## Determination of the biaxial strain in the (001) plane at which Zn2SnO4 (Pbam) reaches a target band gap

Objective: find the biaxial strain in the (001) plane at which the band gap of Zn2SnO4 (Pbam) reaches 1.33 eV within 0.01 eV. Each run is a PBE+D3(BJ) calculation in Quantum ESPRESSO 7.5. Prior to these calculations, all structures were relaxed with r2SCAN. Runs are available only at the following settings: -0.5, 0, +0.5 and +1 %.

The initial calculation at 0 % yields 1.40 eV. This is above the target. One run does not show in which direction to move, so a second run is made at −0.5 %. It gives 1.43 eV. A straight line through the two most recent results crosses the target at approximately +1.17 %. Calculated at +1 %: 1.33 eV. The result agrees with the target of 1.33 eV within the tolerance. The search is complete after three runs.

Each run described above appears below, ordered by time of execution.

| strain (%) | band gap (eV) |
|---|---|
| 0 | 1.40 |
| −0.5 | 1.43 |
| 1 | 1.33 |